Sought: a crystal among 12 crystals of space group Cm that contain nitrogen with a shear modulus of 69.45 GPa, to within 9.00 GPa. Calculations use PBEsol in the unnamed plane-wave code, one candidate after another. The table lists the formation energy for each candidate, taken from earlier calculations.

| candidate | formation energy (eV/atom) |
|---|---|
| CuAg2Se2C3SN3 | 0.320 |
| HfTiPb2N4 | −0.687 |
| Al2In4P3N3 | −0.209 |
| B6PN5 | −0.847 |
| Sc3Ga2InN6 | −1.016 |
| Sc2AlInN4 | −1.224 |
| Sc3AlGaInN6 | −1.181 |
| ScAlIn2N4 | −0.745 |
| Al4GaInN6 | −1.044 |
| NbW2CN2 | −0.668 |
| AlGa3P2N2 | −0.409 |
| YSc4InN6 | −1.608 |

Earlier results for crystals of space group Cm that contain nitrogen link formation energy and shear modulus: where the formation energy is higher, the shear modulus is mostly lower. This rule guides the search. Calculated first, Al4GaInN6 gives a shear modulus of 101.46 GPa. Too high, so the search moves to a higher formation energy. B6PN5, at −0.847 eV/atom, gives 295.01 GPa. B6PN5 goes the wrong way, which shows that formation energy is not all that matters. The search continues from here. Since the value is too high, CuAg2Se2C3SN3 follows, with its higher formation energy of 0.320 eV/atom. The result is 9.06 GPa. Since the value is too low, Al2In4P3N3 follows, with its lower formation energy of −0.209 eV/atom. The result is 42.56 GPa. Linear estimate from the last two results: a formation energy of about −0.634 eV/atom. The closest remaining candidate is NbW2CN2, at −0.668 eV/atom, giving 249.94 GPa. By a straight line through the last two results, the target lies at a formation energy of roughly −0.269 eV/atom. Next is AlGa3P2N2 (−0.409 eV/atom), with a result of 67.19 GPa. Its result matches the target of 69.45 GPa within the tolerance, and the search stops after six runs.